### Finding a crystal with a set elastic constant C33 among crystals that contain gallium

My aim is a crystal among 11 crystals that contain gallium with an elastic constant C33 of 128 GPa, give or take 8 GPa. I run MACE-MPA-0 calculations in MACE 0.3.16 for one candidate after another. Earlier calculations already provide the mean nearest-neighbour distance of each candidate. I list these values here.

| candidate | structure | mean nearest-neighbour distance (Å) |
|---|---|---|
| LaSc2GaO6 | R3 | 2.07 |
| Al2GaIn4As7 | R3m | 2.56 |
| AlGaBiSb | R3m | 2.71 |
| VGaGeC | P3m1 | 2.15 |
| Al3GaIn4P8 | P3m1 | 2.44 |
| Al4Ga4AsP3N4 | R3m | 2.06 |
| Ga2O3 | R-3c | 1.95 |
| GaFe3Co4 | P4/mmm | 2.47 |
| Ga2Fe3Mo3C2 | P-4m2 | 2.11 |
| GaBO3 | R-3c | 1.51 |
| AlGa2P3 | I-4m2 | 2.38 |

Among crystals that contain gallium, earlier results show that a larger mean nearest-neighbour distance mostly goes with a lower elastic constant C33. I let this guide which candidate to try.

First I calculated Ga2Fe3Mo3C2, and the elastic constant C33 is 384 GPa.

The value is above the target. I therefore chose AlGaBiSb, with its larger mean nearest-neighbour distance of 2.71 Å, and got 88 GPa.

From a linear estimate over the last two runs, the mean nearest-neighbour distance should be about 2.63 Å. The closest remaining candidate is Al2GaIn4As7 at 2.56 Å, which gives 106 GPa.

A straight line through the last two results puts the target at a mean nearest-neighbour distance of about 2.38 Å. Of the remaining candidates, AlGa2P3 comes nearest (2.38 Å), and it gives 124 GPa.

With this result, I have found the crystal I was looking for, after four runs.